The goal is the biaxial strain in the (110) plane at which MgO2 (Pa-3) has a band gap of 3.937 eV, to within 0.004 eV. Each run uses LDA in VASP 6.6.1. Calculations can be done for -0.5, 0, +0.5 and +1 % and for no other setting.

The first run, at 0 %, gives 3.977 eV.

This is too high. With a single run the direction is unknown, so we test +0.5 % and get 3.938 eV.

The target is 3.937 eV, and this result lies within the tolerance. We stop here.